**Screening crystals of space group P6_3/mmc by Young's modulus**

The goal is a Young's modulus of 90 GPa, within 3 GPa. There are 9 crystals of space group P6_3/mmc to choose from, and each is calculated with optB88-vdW in SIESTA 5.4.2 only when needed.

Before starting, look at the volume per atom of the candidates, which earlier calculations provide:

| candidate | volume per atom (Å³) |
|---|---|
| BP | 16.366 |
| RbZnCl3 | 25.540 |
| NaNbSe2 | 20.885 |
| WSe2 | 21.308 |
| MoTe2 | 26.542 |
| WTe2 | 26.482 |
| NaNbO2 | 11.127 |
| SrO | 20.506 |
| GaP | 24.938 |

For crystals of space group P6_3/mmc, the volume per atom and the Young's modulus mostly move in opposite directions in earlier results, with a larger volume per atom going with a lower Young's modulus. The choice below follows this.

The first candidate is MoTe2, with a Young's modulus of 54 GPa.

Too low. A smaller volume per atom is needed, so GaP (24.938 Å³) is next, giving 53 GPa.

Contrary to the rule of thumb, the result for GaP lies further from the target, which shows that volume per atom is not all that matters. We carry on. Since the result is too low, we pick a crystal with a smaller volume per atom, namely WSe2 (21.308 Å³), and get 90 GPa.

Here the search ends, since this is the crystal we wanted.